## Screening crystals that contain lead for a given minimum direct gap

The aim is to find which of 11 crystals that contain lead has a minimum direct gap of 1.415 eV, within 0.100 eV. The minimum direct gap is calculated for one candidate at a time with AM05 in Quantum ESPRESSO 7.5. The geometries were taken from earlier relaxations with r2SCAN. The following table gives the known mean atomic mass of every candidate.

```
candidate   structure  mean atomic mass (u)
PbSO3          P2_1/m                 57.45
Ti2SnPb3O9         Cm                 65.34
Ba2TiPbO6        Amm2                 62.57
Al2SnPbO6       I-42m                 47.59
ZnPbSeS          Pmm2                 95.90
ScTaPb2O6        Amm2                 73.63
TiAl2PbO6       I-42m                 40.50
CdPb2S3          Immm                103.83
Pb5SeS4          C2/m                124.32
Pb3TeSe2         C2/c                151.19
ZrAl2PbO6       I-42m                 44.84
```

For crystals that contain lead, earlier results indicate that the minimum direct gap is mostly smaller when the mean atomic mass is higher. This rule guided the next choice. The search begins with CdPb2S3, which gives 1.219 eV. The value is below the target, and ZnPbSeS, with a lower mean atomic mass of 95.90 u, is tried next. It gives 1.417 eV. The result matches the target of 1.415 eV, so this is the crystal sought. The search took two runs.